Using VASP with r2SCAN+rVV10, I determine which of 16 crystals that contain lithium has a band gap of 3.4 eV, to within 0.2 eV, by calculating one candidate after another. For the structures, I used those obtained earlier by relaxation with r2SCAN.

I use the known mean atomic mass of each candidate, given in this table:

```
candidate,structure,mean atomic mass (u)
LiZr,P4/nmm,49.08
Li2CdGe,Heusler,49.73
LiMgAuSn,F-43m,86.73
KLiTa2O6,R3,50.39
LiGaNi3Cu3,Amm2,55.42
CaLi2SiO4,I-42m,18.25
LiLuO2,I4_1/amd,53.48
LiRh2As,Heusler,71.92
LiAlO2,I4_1/amd,16.48
NaLiSn4Cl10,I422,53.70
LiCdPtSn,F-43m,108.28
LiCu3O2,Pn-3m,38.26
K2LiLuCl6,R-3m,47.28
Rb3LiO2,Pn-3m,49.22
KLiNb2O6,R3,32.78
LiGaO2,I4_1/amd,27.17
```

For crystals that contain lithium, earlier results show the mean atomic mass and the band gap mostly moving in opposite directions: a higher mean atomic mass, a smaller band gap. I choose the candidates with this in mind.

1. For the first candidate, LiMgAuSn, the result is 0.0 eV.
2. Since the result falls short of the target, I choose LiGaNi3Cu3, with a lower mean atomic mass of 55.42 u. It yields 0.0 eV.
3. The value is below the target. I move to LiGaO2, whose mean atomic mass is lower (27.17 u), and obtain 4.1 eV.
4. From a straight line through the previous two points, I expect the target at a mean atomic mass of roughly 31.99 u. I calculate KLiNb2O6 (32.78 u), the nearest one left, and obtain 3.2 eV.

The result is close enough to 3.4 eV, so this crystal is my answer.